# Finding a crystal with a given ionisation energy among single layers

Goal: among 12 single layers, find one whose ionisation energy is 6.85 eV within 0.10 eV. Method: HSE06 calculations in the unnamed plane-wave code, one candidate after another. The structures used here are not relaxed with the same method. They were relaxed earlier with PBEsol.

From earlier calculations, the band gap of every candidate is already known:

| candidate | band gap (eV) |
|---|---|
| Pd2Pt2Br7Cl | 2.50 |
| Li3ScGa2S6 | 3.56 |
| MgNiCl4 | 4.42 |
| SnSe2 | 1.44 |
| Ga3Te2S | 2.43 |
| SnS2 | 2.46 |
| Ga6Te4SeS | 2.42 |
| SbBrO | 2.43 |
| HfSe2 | 1.16 |
| SnBi2Te4 | 1.10 |
| SnO2 | 4.41 |
| AlGaIn2Se4 | 2.31 |

Earlier results for single layers show that those with a larger band gap mostly have a higher ionisation energy. This rule guides the choice of the next candidate. Candidate 1 is Ga3Te2S, with a calculated ionisation energy of 5.67 eV. The result is below the target. The next choice is a crystal with a larger band gap: Li3ScGa2S6, at 3.56 eV. It gives 7.63 eV. To lower the result, we choose a smaller band gap. The candidate Pd2Pt2Br7Cl (2.50 eV) gives 6.92 eV. This crystal meets the target of 6.85 eV within the tolerance. The search ends here, after three runs.